# Locating, among crystals of the WC type, a crystal of given linear thermal expansion coefficient at 300 K

Which of 12 crystals of the WC type reaches a linear thermal expansion coefficient at 300 K of 7.3 ×10⁻⁶/K, within 0.3 ×10⁻⁶/K? To answer this, I computed the linear thermal expansion coefficient at 300 K of one candidate at a time with PET-OMAD-S in UPET. Table 1 lists the bulk modulus of each candidate, taken from earlier calculations.

```
candidate  bulk modulus (GPa)
MgPt                      120
TiS                       142
HfSe                      137
WSi                       222
LiMg                       24
NbC                       261
CuRu                      226
MoP                       218
LiPd                       92
MoC                       324
NbN                       295
TaP                       198
```

For crystals of the WC type, previous results indicate that the linear thermal expansion coefficient at 300 K is mostly smaller when the bulk modulus is higher. This guided my selection.

My first calculation was for NbC, giving 6.5 ×10⁻⁶/K. Since the result is below the target, the next candidate was WSi, with a lower bulk modulus of 222 GPa. This gave 10.8 ×10⁻⁶/K. Drawing a straight line through the two most recent points, I expect the target at a bulk modulus of roughly 254 GPa. I therefore calculated CuRu, whose bulk modulus of 226 GPa is the closest left, and obtained 8.9 ×10⁻⁶/K. The search did not yield a crystal with the target value of 7.3 ×10⁻⁶/K. From the trend in my results and the rule I followed, the bulk modulus of such a crystal should lie between 226 GPa and 261 GPa, but no candidate that I have not yet computed falls there. The closest was NbC, with 6.5 ×10⁻⁶/K.